Runs with PET-OMAD-S in UPET are made on 10 crystals that contain germanium, one candidate at a time, to find one with a longitudinal speed of sound of 4.75 km/s to within 0.10 km/s. From earlier work, the mean nearest-neighbour distance of each candidate is as follows.

| candidate | structure | mean nearest-neighbour distance (Å) |
|---|---|---|
| W2Ge | I4/mmm | 2.71 |
| Si3Ge4Sn2C | Imm2 | 2.35 |
| Ge3SnTe4 | C2/m | 2.97 |
| ZnPtGe2 | P-3m1 | 2.54 |
| SiGe4Sn | C2 | 2.47 |
| Si2GeSn | Fmm2 | 2.44 |
| NaGe3 | Cu3Au type | 2.98 |
| SiGe | P-6m2 | 2.39 |
| Al3Ru4Ge | Im-3m | 2.57 |
| Ge4Te3Se | R3m | 2.72 |

Previous results suggest that, for crystals that contain germanium, the longitudinal speed of sound is mostly lower where the mean nearest-neighbour distance is larger. Candidates are picked with this in mind.

We begin with SiGe. Its longitudinal speed of sound is calculated as 5.90 km/s.

Above target, hence a candidate with a larger mean nearest-neighbour distance: W2Ge, with 2.71 Å, giving 4.75 km/s.

This crystal meets the target of 4.75 km/s, so no further candidates need checking.